Setting the density of ZrTi2MoC4 (C2/m) by means of biaxial strain in the (001) plane

Runs with LDA in SIESTA are used to find the biaxial strain in the (001) plane at which ZrTi2MoC4 (C2/m) reaches a density of 6.631 g/cm³. A deviation of up to 0.007 g/cm³ is accepted. Calculations are available only at -1.5, -1, -0.5 and 0 %.

At 0 %, the first run gives 6.580 g/cm³. A result that is too low calls for a change of setting. The change is chosen because stretching a crystal usually lowers its density. -0.5 % is taken next. It yields 6.628 g/cm³. This value is close enough to the target. The search is complete.